### Search over share of Si replaced by Sb for a target lattice parameter a of TiSi2 (Cmcm)

This section records a search for the share of Si replaced by Sb at which the lattice parameter a of TiSi2 (Cmcm) equals 3.58 Å to within 0.01 Å. All runs used r2SCAN in VASP. The answer has to come from runs at 0, 5, 12.5 and 25 %, as I cannot run at any other setting.

A first calculation at 25 % gives 3.63 Å.

At the extreme setting used first, the result was too high. I therefore turned to the remaining side and ran 12.5 %, which gives 3.59 Å.

The result meets the target of 3.58 Å within the tolerance, so the search ends after two runs.